Among 8 crystals that contain indium, we seek one whose elastic constant C11 is 424.38 GPa, to within 10.00 GPa. Each candidate is calculated in turn with PBEsol, using VASP 6.6.1.

We begin from the values of volume per atom found in earlier calculations, which are given for each candidate in the table.

\begin{tabular}{lrr}
\hline
candidate & structure & volume per atom (Å³) \\
\hline
Sc2Al3InN6 & P-3m1 & 9.979 \\
Y2InN3 & I4/mmm & 13.799 \\
Sc5InN6 & P4/mmm & 11.441 \\
GaInCu2O4 & R-3m & 12.301 \\
InNiAu2 & I-4m2 & 16.080 \\
YSc2InN4 & R-3m & 12.301 \\
Ca2LiIn & Heusler & 27.729 \\
AlIn3Sb4 & I-42m & 33.192 \\
\hline
\end{tabular}

Since earlier results for crystals that contain indium show that a larger volume per atom mostly accompanies a lower elastic constant C11, we let the volume per atom guide the choice. For InNiAu2, the first candidate, the elastic constant C11 is found to be 174.10 GPa. Too low a value calls for a smaller volume per atom. The next candidate is Sc2Al3InN6, at 9.979 Å³, and it yields 453.19 GPa. Assuming a straight-line relation between the last two results, we arrive at a volume per atom of about 10.609 Å³. Taking Sc5InN6, at 11.441 Å³ the nearest remaining, we find 418.12 GPa. This crystal is therefore the one sought, and the search ends here.